Among 10 crystals of space group Pm, one with a mean nearest-neighbour distance of 2.4946 Å within 0.0100 Å is the goal. We compute the mean nearest-neighbour distance candidate by candidate with PBE in CP2K 2026.2. The following table gives the known mean atomic mass of all candidates.

```
candidate    mean atomic mass (u)
Zr4PtSi3                       81
CoPtSiGe                       89
Pt4SiGe3                      128
ZrPt3Si3Ge                    104
Si3SnPbC3                      56
In3BAs2P2                      71
Al2GaInAs3P                    62
Cd4Te2SeS                     102
CoPdPt6Si8                     98
La2LuYO6                       64
```

The search draws on a trend among crystals of space group Pm: in earlier results, those with a higher mean atomic mass mostly show a larger mean nearest-neighbour distance.

We begin with CoPdPt6Si8 and obtain 2.4047 Å.

To raise the result, the next candidate is ZrPt3Si3Ge, whose mean atomic mass of 104 u is higher. It gives 2.5002 Å.

This crystal fits the target of 2.4946 Å, and the search concludes after two runs in total.